The aim is to find the pressure at which InP (zinc blende) reaches a transverse speed of sound of 2.553 km/s, to within 0.010 km/s. We use PBEsol calculations, run in Quantum ESPRESSO. The settings we can compute are limited to 0, 2, 4 and 8 GPa.

Our first run is at 4 GPa and gives 2.509 km/s.
The value is too low. With a single run we cannot yet tell the direction, so the next run is at 2 GPa, which gives 2.556 km/s.
That is within the tolerance, so the search stops here.
If we interpolate between the runs, the value of exactly 2.553 km/s lies at about 2.13 GPa.